Screening crystals of three elements for a prescribed minimum direct gap

The aim is to find, among 8 crystals of three elements, a crystal whose minimum direct gap equals 4.3 eV to within 0.2 eV. Candidates are evaluated successively by rSCAN calculations with VASP. Prior to these calculations, all structures had been relaxed using HSE06. The table below lists the previously known mean atomic mass of each candidate.

```
candidate         mean atomic mass (u)
Zn2PbO4 (Cmmm)                    57.4
InAsF6 (R-3)                      38.0
InPF6 (R-3)                       32.5
Ge4Te3Se (Cm)                     94.0
InSbF6 (R-3)                      43.8
SrMg2As2 (P-3m1)                  57.2
TiPbS3 (P4mm)                     70.2
Ag2GeS3 (Cmc2_1)                  64.1
```

As earlier results for crystals of three elements show, candidates whose mean atomic mass is higher usually have a minimum direct gap that is smaller. The search is steered by this trend.

We begin with SrMg2As2, for which the minimum direct gap comes out as 2.1 eV.

This result is too low, so a crystal with a lower mean atomic mass is chosen next: InAsF6, with a mean atomic mass of 38.0 u. It gives 4.4 eV.

This identifies the crystal sought, and no further candidates need to be examined.